### Which of the crystals of two elements has the wanted density?

Here the question was which of 13 crystals of two elements reaches a density of 3.6 g/cm³, to within 0.2 g/cm³. The candidates were done one after another with LDA in SIESTA 5.4.2. The table below gives the mean atomic mass of each candidate, which was known in advance.

\begin{tabular}{lrr}
\hline
candidate & structure & mean atomic mass (u) \\
\hline
ZnSe2 & CdI2 type & 74 \\
Nb3Al & Pm-3n & 76 \\
BaO & rock salt & 77 \\
Si4C & Imma & 25 \\
Sc3Hf & P-6m2 & 78 \\
Zr3O & P6\_322 & 72 \\
SrSi2 & P4\_332 & 48 \\
ZnNi & P4/mmm & 62 \\
VPt & Pmma & 123 \\
SiSn & zinc blende & 73 \\
CuSn & P6/mmm & 91 \\
HfSe2 & Pca2\_1 & 112 \\
Al2Pd & P-62m & 53 \\
\hline
\end{tabular}

The choice is guided by earlier results for crystals of two elements: in those, a higher mean atomic mass mostly came with a higher density.

1. I started with Sc3Hf, which gives 6.0 g/cm³.
2. That is too high, so the next candidate should have a lower mean atomic mass: ZnNi, with a mean atomic mass of 62 u. It gives 9.4 g/cm³.
3. Against expectation, the result for ZnNi is further from the target. The mean atomic mass is evidently not the whole story, so the search continues. As the value is above the target, Si4C is chosen next for its lower mean atomic mass of 25 u. It yields 2.6 g/cm³.
4. Too low, so the next choice is a crystal whose mean atomic mass is higher. That is SrSi2, at 48 u, and it comes out at 3.6 g/cm³.

This is close enough to the target of 3.6 g/cm³, so the search ends here, after four runs.